Target: a mean nearest-neighbour distance of 2.196 Å for NiSi3P4 (I-42m), to within 0.002 Å. Variable: pressure. Calculations: r2SCAN, VASP. Calculations are available only at 0, 2, 4 and 6 GPa.

The search begins at 2 GPa with a result of 2.183 Å. It is known that pressure usually brings the atoms closer together. As the value so far is too low, the search continued with 0 GPa. The result was 2.195 Å. The deviation from the target 2.196 Å is within the tolerance, so the search stops here.